A search over the biaxial strain in the (001) plane for a desired mean nearest-neighbour distance in ScAl2GaN4 (P-42m)

This section seeks the biaxial strain in the (001) plane for which ScAl2GaN4 (P-42m) attains a mean nearest-neighbour distance of 1.955 Å, allowing a deviation of 0.001 Å. The mean nearest-neighbour distance is calculated with PBEsol using Quantum ESPRESSO. Runs were possible at 0, +1.2, +2.4 and +3.6 % only, and the discussion below is confined to these settings.

A first run is made at 0 %, yielding 1.938 Å.

At +1.2 %, the calculation gives 1.944 Å. This setting was selected because the preceding value was too low and because stretching a crystal usually moves its atoms apart.

A straight line through the last two results reaches the target at about +3.4 %. The nearest available setting is +3.6 %, which gives 1.955 Å.

The deviation from the target is within the tolerance. The search is accordingly complete after three runs.